The search looks for the biaxial strain in the (001) plane that brings the in-plane stress of CaCu2O3 (Pmmn) to −0.935 GPa within 0.200 GPa, using HSE06 calculations in the unnamed plane-wave code. The available settings are -1, -0.5, +0.5 and +1 %. Runs at other settings are not possible.

The search starts at −1 % with a result of −1.945 GPa. The current value is too low. Since more stretching needs more tensile stress, the next run uses +0.5 %, which gives 0.993 GPa. A straight line through the last two runs reaches the target at about −0.48 %. The nearest available setting, −0.5 %, gives −0.972 GPa. This meets the target −0.935 GPa within the tolerance. The search ends here, after three runs.